Among 15 crystals of space group Imm2, we look for a formation energy of -0.330 eV/atom within 0.060 eV/atom. Candidates are run one after another with PBE in Quantum ESPRESSO 7.5.

Known values of the volume per atom, taken from earlier calculations, are given for all candidates in the table.

```
candidate   volume per atom (Å³)
AlIn2SbAs2                29.605
ZrNb2Ru2N5                10.613
Si4SnPbC4                 14.227
MnGe3Se2S2                20.781
Ga5SbP4                   22.497
ZrNb2V2N5                 10.348
GeSb2Te3Se                32.307
ZnHg2Te3                  34.309
LuYGaN3                   12.773
HfTiMoN3                  10.556
LaScAl2O6                 10.487
TaNbC2                    11.610
TaWN2                     10.618
HfTiTaN3                  10.757
AlGaInAs3                 25.505
```

For crystals of space group Imm2, earlier results mostly pair a larger volume per atom with a higher formation energy. Candidates are picked with this in mind.

A first run on GeSb2Te3Se yields -0.062 eV/atom. The value lies above the target. Next is AlIn2SbAs2, whose volume per atom of 29.605 Å³ is smaller, and it gives -0.226 eV/atom. A straight line through the last two results puts the target at a volume per atom of about 27.892 Å³. Of the candidates left, AlGaInAs3 comes nearest with 25.505 Å³, and it gives -0.341 eV/atom. That matches the target of -0.330 eV/atom, and the search among crystals stops here.